## Finding a crystal with a set elastic constant C12 among crystals that contain phosphorus

Which of 11 crystals that contain phosphorus has an elastic constant C12 of 62.59 GPa, within 2.00 GPa? I calculate the elastic constant C12 one candidate at a time with PET-MAD-S 1.6 in UPET.

For each candidate, the mean nearest-neighbour distance is already known from earlier calculations:

| candidate | mean nearest-neighbour distance (Å) |
|---|---|
| Y4PSe3 (Pm-3m) | 2.87 |
| Al5BP2N4 (P3m1) | 1.89 |
| ZnCdPF (P-6m2) | 2.36 |
| SnP (rock salt) | 2.77 |
| Be2PbP2 (P-3m1) | 2.39 |
| Al3Ga2As4P (I-4m2) | 2.44 |
| Li2PbSbP (P4mm) | 2.69 |
| Ca6As3P (R-3m) | 2.92 |
| AlGa2SbP2 (P3m1) | 2.41 |
| Ca3Ag3AsP2 (P-62m) | 2.79 |
| Al5Sb2P3 (R3m) | 2.43 |

Guide for the choice: in earlier results for crystals that contain phosphorus, crystals with a larger mean nearest-neighbour distance have mostly had a lower elastic constant C12.

The search begins with Ca3Ag3AsP2, with an elastic constant C12 of 39.67 GPa. Below the target, so the next candidate should have a smaller mean nearest-neighbour distance. Al5Sb2P3, at 2.43 Å, gives 40.62 GPa. Too low. I pick Al5BP2N4, with a smaller mean nearest-neighbour distance of 1.89 Å, and get 85.08 GPa. That is too high, so I turn to a crystal with a larger mean nearest-neighbour distance: ZnCdPF, at 2.36 Å. It gives 63.95 GPa. The result is close enough to 62.59 GPa. I take this crystal as the answer.